Thickness of a film with (110) faces required for a target band gap in SrS (rock salt)

This entry documents a search for the thickness of a film with (110) faces at which SrS (rock salt) attains a band gap of 3.178 eV (tolerance 0.040 eV), using r2SCAN in VASP. Results exist for the settings 4.2, 8.5, 12.7 and 16.9 Å only. Intermediate settings were not computed.

Starting at 12.7 Å, the value obtained is 2.562 eV. The result lies below the target. To establish the direction, a second calculation is performed at 16.9 Å, which yields 2.480 eV. As the previous step increased the distance from the target, the next run is at 8.5 Å, on the opposite side. It yields 2.752 eV. Moving further in the same direction, the next run is made at 4.2 Å. It gives 3.198 eV. This is within the tolerance, and the search ends here.